Target: a mean nearest-neighbour distance of 1.8117 Å for Al3GaO6 (Cm), to within 0.0020 Å, by varying the biaxial strain in the (010) plane. Calculations were done with PET-OMAD-S in UPET 0.3.1. Calculations can only be run at the following settings: 0, +1.5, +3 and +4.5 %.

We started at 0 %, which gives 1.8025 Å.

So far the result is too low, and stretching a crystal usually moves its atoms apart. That points to +3 %, which gives 1.8232 Å.

The last two points, joined by a straight line, meet the target at about +1.3 %. We used +1.5 %, the nearest setting, which gives 1.8130 Å.

This meets the target: +1.5 % gives 1.8130 Å, after three runs in all.